Task: among 11 films that contain nitrogen, find one with an ionisation energy of 7.17 eV (tolerance 0.20 eV). Method: r2SCAN+rVV10, in VASP 6.6.1, one candidate per run. The crystal structures were relaxed beforehand with PBE. Band gap of the candidates, from earlier calculations:

```
candidate            crystal structure                    film  band gap (eV)
AlNO4(100)                         I-4                   9.2 Å          3.130
Al5Ga3In2N10(11-20)                  –  8 Å, In at the surface          1.561
LuN(110)                     rock salt                  10.1 Å          0.982
NbN(110)                        I4_1md                   7.2 Å          0.202
ScN(110)                     rock salt                  16.0 Å          0.408
Al5As2N3(100)                    I-4m2                   7.1 Å          0.222
MgZrN2(11-20)                     R-3m                   8.0 Å          1.096
Si15Sb2N18(0001)                     –  7 Å, Sb at the surface          1.699
GaN(10-10)                    wurtzite                   8.4 Å          1.775
Ge2N2O(110)                       Imm2                  11.8 Å          2.062
Sc4Al3Ga2N9(10-10)                   –  8 Å, Ga at the surface          0.241
```

For films that contain nitrogen, earlier results indicate that band gap and ionisation energy mostly rise together: a larger band gap usually means a higher ionisation energy. The next candidate is picked on this basis.

First, GaN(10-10). Result: 5.91 eV. The result falls short of the target. Next: Ge2N2O(110), whose band gap is larger (2.062 eV). Result: 7.13 eV. The target is 7.17 eV, and this crystal meets it. Total: two runs.